### Finding the share of In replaced by Ga that gives InSb (zinc blende) a target density

The question is which share of In replaced by Ga brings the density of InSb (zinc blende) to 5.534 g/cm³ within 0.006 g/cm³. I calculate this with PET-MAD-S 1.6 in UPET. Runs were possible only at 0, 25, 50, 75 and 100 %, so the answer is limited to these settings.

Starting at 25 %, I get 5.598 g/cm³.
Too high so far. Since a single run does not fix the direction, I run at 0 % as well and get 5.616 g/cm³.
Since the last step led away from the target, I switch to 50 % on the other side and obtain 5.566 g/cm³.
Drawing a straight line through the last two results, I expect the target at about 82 %. At 75 %, the nearest setting, I get 5.530 g/cm³.
The run at 75 % gives 5.530 g/cm³ and meets the target of 5.534 g/cm³, after four runs in all.